### Screening crystals that contain oxygen for a target maximum zone-centre phonon frequency without LO shift

Calculations with the unnamed code at the HISS level were carried out candidate by candidate to find which of 11 crystals that contain oxygen has a maximum zone-centre phonon frequency without LO shift of 423.9 cm⁻¹ within 30.0 cm⁻¹.

The bulk modulus of each candidate is known from earlier calculations and is listed in the following table.

```
candidate	bulk modulus (GPa)
Ti3SbO2 (P-3m1)	182.6
SiGeSn2O8 (I-4m2)	246.1
HfZn2SiO6 (R3)	239.5
Ti2SiGeO8 (I-4m2)	266.0
Y3AlO (Pm-3m)	91.4
Y3ScO (Pm-3m)	69.0
Zn2SiSnO6 (R3)	253.4
LaCuO2 (P6_3/mmc)	111.8
Mg2Sc6O (Fm-3m)	66.2
Y3InO (Pm-3m)	88.4
Y3GaO (Pm-3m)	92.2
```

Among crystals that contain oxygen, a higher bulk modulus has mostly gone with a higher maximum zone-centre phonon frequency without LO shift in earlier results, and the choice of candidates is guided by this. The first candidate is Y3ScO, with a calculated maximum zone-centre phonon frequency without LO shift of 295.5 cm⁻¹. Since the result falls short of the target, we moved to a higher bulk modulus and calculated LaCuO2 (111.8 GPa), obtaining 724.4 cm⁻¹. A linear estimate from the last two results places the target near a bulk modulus of 81.8 GPa. The closest remaining candidate is Y3InO, with 88.4 GPa. It gives 389.7 cm⁻¹. On a linear estimate, the target should be met at a bulk modulus near 90.8 GPa. Y3AlO, with a bulk modulus of 91.4 GPa, is the nearest of the remaining crystals and gives 420.5 cm⁻¹. As this value agrees with 423.9 cm⁻¹ within the tolerance, this is the crystal sought, and the search ends here.